The question is at which pressure the density of AlGaIn2AsP3 (Pmm2) reaches 4.39 g/cm³, to within 0.01 g/cm³. We answer it by calculation with PBE in the unnamed code. It is worth stating the constraint explicitly: the only settings available for runs are 0, 1, 2 and 3 GPa.

The first calculation is done at 0 GPa. It gives 4.24 g/cm³. The value so far is too low. Since pressure raises the density, the next setting should lie on the side this indicates, and so we take 2 GPa, which gives 4.37 g/cm³. That moved toward the target without reaching it. The next run is further on, at 3 GPa, and gives 4.42 g/cm³. Here the search ends without a match. The settings 2 GPa and 3 GPa are neighbours, and the target of 4.39 g/cm³ falls between their results, but neither result lies within the tolerance. The closer of the two is 2 GPa, at 4.37 g/cm³. A straight line between the two results would reach the target at about 2.4 GPa.